### Search of crystals that contain magnesium for a crystal of given formation energy

Which of 14 crystals that contain magnesium has a formation energy of -2.520 eV/atom, within 0.100 eV/atom? I calculate the formation energy one candidate at a time with PBE in VASP.

I start from the mean nearest-neighbour distances of the candidates, which earlier calculations provide:

| candidate | structure | mean nearest-neighbour distance (Å) |
|---|---|---|
| MgCd3 | Cu3Au type | 3.151 |
| Mg6Te3SeS2 | P-62m | 2.778 |
| Mg8ZnCdO10 | R-3m | 2.141 |
| MgGa2O4 | Imma | 1.935 |
| Mg5Zn3Se8 | R3m | 2.726 |
| Mg2Zn2SeS3 | Pm | 2.413 |
| Y2Mg3Sb4 | P-43m | 2.946 |
| MgCd2Sn3O6 | P3m1 | 2.202 |
| Mg4NbAlO8 | I-4 | 1.863 |
| MgZnCd2Se4 | I-4 | 2.554 |
| MgTl2N2 | R-3m | 2.346 |
| Mg2Ge2Te3Se | P4/mmm | 2.875 |
| MgSnN2 | I-42d | 2.100 |
| Mg4SiGeO8 | C2/m | 1.885 |

Guide for the choice: in earlier results for crystals that contain magnesium, crystals with a larger mean nearest-neighbour distance have mostly had a higher formation energy.

1. Starting with MgTl2N2, I obtain 0.299 eV/atom.
2. That is too high, so I turn to a crystal with a smaller mean nearest-neighbour distance: Mg4NbAlO8, at 1.863 Å. It gives -2.715 eV/atom.
3. The linear estimate from the last two runs is a mean nearest-neighbour distance near 1.894 Å. The closest remaining candidate is Mg4SiGeO8, at 1.885 Å. It gives -2.498 eV/atom.

It matches the target of -2.520 eV/atom, and I stop after three runs.